# Finding the biaxial strain in the (001) plane at which KGdCr2O6 (P4/mmm) reaches a target volume per atom

Target: a volume per atom of 11.046 Å³ (tolerance 0.030 Å³) for KGdCr2O6 (P4/mmm), to be reached by adjusting the biaxial strain in the (001) plane. Method PET-OMat-S, code UPET. No settings other than -4.5, -3, -1.5 and 0 % can be run.

At 0 %, the result is 11.399 Å³.

The current value is too high. Since stretching a crystal usually gives it more volume, the next run uses -1.5 %, which gives 11.206 Å³.

A linear estimate from the last two runs puts the target near -2.7 %. The next run is at -3 %, the closest setting available, and gives 11.031 Å³.

That meets the target of 11.046 Å³. Search complete.

For reference, the runs described so far, in the order they were made:

| strain (%) | volume per atom (Å³) |
|---|---|
| 0 | 11.399 |
| -1.5 | 11.206 |
| -3 | 11.031 |